# Which of the crystals that contain zirconium has the wanted formation energy

Calculations with PBEsol in Quantum ESPRESSO 7.5 are used to find which of 12 crystals that contain zirconium reaches a formation energy of -0.83 eV/atom, within 0.10 eV/atom. We go through the candidates one by one. Before we begin, it helps to see what is known. Earlier calculations give the following mean nearest-neighbour distances for the candidates.

```
candidate	mean nearest-neighbour distance (Å)
Zr2SiC (R-3m)	2.424
Zr3NbO8 (R-3m)	2.167
ZrSi3O8 (Cmmm)	1.814
ZrHfN2O (I4mm)	2.020
ZrRhAs (half-Heusler)	2.613
ZrAl2PbO6 (I-42m)	1.993
Zr5C2N3 (R-3m)	2.284
Zr5Hf5Pt6 (Amm2)	2.758
ZrTiO4 (I4_1/a)	1.894
ZrSi2Ge2C (P3m1)	2.208
Li2ZrF6 (P-31m)	2.018
ZrNb7N8 (P2/m)	2.165
```

We can make use of earlier results for crystals that contain zirconium. In those, the mean nearest-neighbour distance and the formation energy mostly rise together, so a larger mean nearest-neighbour distance points to a higher formation energy. The first candidate is ZrNb7N8, which gives -1.31 eV/atom. The value is below the target. We therefore choose Zr5C2N3, which has a larger mean nearest-neighbour distance of 2.284 Å, and obtain -1.58 eV/atom. For Zr5C2N3 the value went the wrong way, although the rule of thumb said otherwise. The mean nearest-neighbour distance alone does not decide the outcome, and we continue. We are below the target, so the next crystal should have a larger mean nearest-neighbour distance. ZrRhAs fits, with 2.613 Å, and gives -1.04 eV/atom. Following the straight line through the last two results leads to a mean nearest-neighbour distance near 2.741 Å. The best match left is Zr5Hf5Pt6, at 2.758 Å. Its value is -0.85 eV/atom. That is close enough to -0.83 eV/atom, and the search ends with this crystal.